# Searching crystals that contain oxygen for a given density

This part of the data set asks which of 12 crystals that contain oxygen has a density of 10.6 g/cm³, within 0.2 g/cm³. The density is calculated for one candidate at a time with PET-OMAD-S in UPET.

Below, the candidates are listed with their mean atomic mass, which did not need to be calculated for the search.

| candidate | structure | mean atomic mass (u) |
|---|---|---|
| MgCO3 | R-3c | 17 |
| HfO2 | P3_121 | 70 |
| GaIn3Cd2O8 | R-3m | 55 |
| K2TaVO6 | Fm-3m | 41 |
| ZnCd3O4 | Pm-3m | 58 |
| NaTaO3 | cubic perovskite | 50 |
| CrWO6 | P4/nmm | 41 |
| Na2PtO2 | Immm | 55 |
| WO3 | Cmcm | 58 |
| Hf3TiO8 | Pmmm | 59 |
| LuPO4 | I4_1/amd | 45 |
| CuPtSeO | R3m | 88 |

Earlier results for crystals that contain oxygen show that those with a higher mean atomic mass mostly have a higher density. This guides the choice of candidates.

The first candidate is Hf3TiO8, and its density comes out as 9.6 g/cm³. The last result is too low, so a crystal with a higher mean atomic mass is next: HfO2, whose mean atomic mass is 70 u. It gives 4.8 g/cm³. Contrary to the rule of thumb, HfO2 moved the result away from the target. The mean atomic mass alone does not decide the outcome, and the search goes on. To bring the result up, the search picks a crystal with a higher mean atomic mass: CuPtSeO (88 u). It gives 10.6 g/cm³. This crystal meets the target of 10.6 g/cm³, which ends the search.